The ionisation energy of GaBP2 (P3m1) should come to 5.354 eV, within 0.030 eV. The question is which thickness of a film with (11-20) faces achieves this, and HSE06@PBE calculations in GPAW settle it. The crystal structures were relaxed beforehand with PBE. Runs were possible at a fixed set of values, namely 3.5, 5.3, 7.1 and 8.8 Å.

A first run at 5.3 Å returns 5.738 eV. So far the value is too high. To learn which way to move, we also run at 7.1 Å. That gives 5.560 eV. Right direction, not far enough. The search continues at 8.8 Å, which yields 5.341 eV. This result is close enough to the target of 5.354 eV. The search is over after three runs.